To locate the biaxial strain in the (100) plane that brings the density of SrFeCO2 (P4/mmm) to 5.42 g/cm³ (tolerance 0.01 g/cm³), we carried out a series of PBEsol calculations with GPAW. Calculations are available only at the following settings: -2.4, -1.2, 0, +1.2 and +2.4 %.

We began at -2.4 %, which yields 5.57 g/cm³. Because stretching a crystal usually lowers its density, a value that is too high indicates on which side the target lies. The next run was therefore made at -1.2 % and yielded 5.49 g/cm³. The straight line through the last two points meets the target at roughly -0.1 %. We therefore ran 0 %, the nearest available setting, and obtained 5.41 g/cm³. The tolerance is thus satisfied, and the search terminates after three runs.